# Locating the thickness of a film with (110) faces at which BaCa (CsCl type) reached the desired density of states near the Fermi level

For BaCa (CsCl type), the aim was to find the thickness of a film with (110) faces at which the density of states near the Fermi level came to 1.346 states/eV per atom, to within 0.002 states/eV per atom. This was done by calculations with WC, using SIESTA 5.4.2. Calculations could be performed at 9.8, 13.1, 16.4 and 19.6 Å, and at these settings alone.

The value obtained in the first run, at 13.1 Å, was 1.307 states/eV per atom.

As the result lay below the target and the direction was not yet known, a second run was made at 9.8 Å. This gave 1.206 states/eV per atom.

The change had moved the value away from the target. The search therefore turned to the other side, at 16.4 Å, which gave 1.345 states/eV per atom.

This result met the target of 1.346 states/eV per atom within the tolerance, which ended the search after three runs.